Which of 10 crystals of space group P6_3/mmc that contain sulfur has a band gap of 0.547 eV within 0.040 eV? Candidates calculated in turn with LDA using Elk 10.4.9. Input structures: relaxed with PBEsol. Listed below: candidates and mean atomic mass (known beforehand).

```
candidate  mean atomic mass (u)
LiS                       19.50
KS                        35.58
NaS                       27.52
NaNbS2                    45.00
SrSnS3                    60.50
Hf2CS                    100.26
Hf2SN2                    83.41
HgS                      116.33
Sn2SN2                    59.50
Zr2SN2                    48.50
```

The choice of candidates relies on earlier results for crystals of space group P6_3/mmc that contain sulfur, in which a higher mean atomic mass has mostly come with a smaller band gap.

Start with NaS: 1.098 eV.

Too high, so the search moves to a higher mean atomic mass. SrSnS3, with 60.50 u, gives 0.000 eV.

Linear estimate: mean atomic mass about 44.07 u. Closest remaining candidate NaNbS2 (45.00 u): 0.530 eV.

Accepted as the crystal looked for. Total: three runs.